Among 8 crystals that contain lead, one is sought whose minimum direct gap equals 0.245 eV within 0.060 eV. Each candidate is calculated in turn with PBE+D3(BJ) in CP2K. The crystal structures were relaxed beforehand with a different method, PBEsol. Before the search, the mean atomic mass of all candidates is known. The values are given below.

\begin{tabular}{lrr}
\hline
candidate & structure & mean atomic mass (u) \\
\hline
Na2PbO2 & P2\_12\_12\_1 & 57.0 \\
Li2GePbS4 & I-4 & 52.7 \\
Rb2PbO2 & P2\_12\_12\_1 & 82.0 \\
Li2PbO2 & P2\_12\_12\_1 & 50.6 \\
SrPbF4 & P4/mmm & 61.8 \\
MgPb2SeS2 & Imm2 & 97.0 \\
Hg3Pb3Te4Se2 & P3m1 & 157.6 \\
CdPbS2 & R-3m & 95.9 \\
\hline
\end{tabular}

The choice is guided by earlier results for crystals that contain lead, in which a higher mean atomic mass was mostly accompanied by a smaller minimum direct gap.

The first calculation is made for Li2PbO2 and yields 1.877 eV. Because the last result is too high, the search moves to a crystal with a higher mean atomic mass, namely CdPbS2 (95.9 u). The result is 1.074 eV. The result lies above the target, so the search turns to MgPb2SeS2, whose mean atomic mass of 97.0 u is higher. Its calculated value is 1.083 eV. Contrary to the rule of thumb, MgPb2SeS2 gives a value further from the target. This shows that the mean atomic mass does not decide the outcome alone, and the search goes on. Since the result is above the target, a crystal with a higher mean atomic mass is chosen next. This is Hg3Pb3Te4Se2, whose mean atomic mass is 157.6 u, and its result is 0.263 eV. This crystal meets the target of 0.245 eV within the tolerance, and the search ends after four runs.